Search among 13 crystals that contain copper for one with a density of 7.52 g/cm³, with a tolerance of 0.20 g/cm³. The density of each candidate is calculated in turn, with MACE-MPA-0 in MACE. Known mean atomic mass for all candidates:

| candidate | structure | mean atomic mass (u) |
|---|---|---|
| AlCuAg | I4mm | 66.1 |
| Cu2S | Pn-3m | 53.1 |
| CoCu6Pt | P-6m2 | 79.4 |
| CuPd2Sn | P4/mmm | 98.8 |
| CuAu3 | Cmmm | 163.6 |
| Hf2FeCuO6 | R3 | 57.2 |
| GaCuO2 | P6_3/mmc | 41.3 |
| InCuSn2O6 | Pmm2 | 51.2 |
| ZnCu2O3 | P-3m1 | 40.1 |
| CaCu5 | P6/mmm | 59.6 |
| CuF2 | P4_2/mnm | 33.8 |
| Zn2AlCu5 | I4/mmm | 59.4 |
| NiCuRu | I4mm | 74.4 |

Earlier results for crystals that contain copper show that those with a higher mean atomic mass mostly have a higher density. This guides the choice among the candidates.

NiCuRu is calculated first and gives 10.07 g/cm³.

With the value too high, InCuSn2O6 comes next for its lower mean atomic mass of 51.2 u, and it gives 5.82 g/cm³.

A linear estimate from the last two results places the target near a mean atomic mass of 60.5 u. The closest remaining candidate is CaCu5 (59.6 u), which gives 6.44 g/cm³.

Below target, so the next pick is AlCuAg, whose mean atomic mass, 66.1 u, is higher. Result: 7.46 g/cm³.

Close enough to 7.52 g/cm³. This crystal is the one, found after four runs.